We searched for the biaxial strain in the (001) plane that brought the maximum zone-centre phonon frequency without LO shift of GaCuSe2 (I-42d) to 256.02 cm⁻¹, to within 0.70 cm⁻¹, using LDA calculations in CP2K 2026.2. Only a fixed set of settings was available for the simulations: -1.6, -0.8, 0, +0.8 and +1.6 %.

The search began at 0 %, which gave 252.45 cm⁻¹. That was too low, and a single run could not show which way to go, so a second run followed at +1.6 %. It gave 245.52 cm⁻¹. According to a linear estimate from the last two points, the target lay at about -0.82 %. The run at -0.8 %, the nearest setting, gave 256.22 cm⁻¹. This matched 256.02 cm⁻¹ closely enough, and the search was complete.

All of these runs are collected in the following table, in the order they were carried out.

| strain (%) | max. phonon at Γ, no LO shift (cm⁻¹) |
|---|---|
| 0 | 252.45 |
| 1.6 | 245.52 |
| -0.8 | 256.22 |